PBEsol calculations in Quantum ESPRESSO 7.5 are used to find the pressure at which InP (zinc blende) has a density of 4.89 g/cm³, to within 0.02 g/cm³. The available settings are 0, 2, 4 and 6 GPa, and no runs can be made at other values.

Initial setting 0 GPa gives 4.76 g/cm³. The last result is too low, and pressure raises the density. The next run therefore uses 4 GPa and gives 5.02 g/cm³.

The last two points put the target near 2.0 GPa on a straight line. Run at 2 GPa, the nearest available, gives 4.90 g/cm³. This meets the target within the tolerance, and no further runs are needed.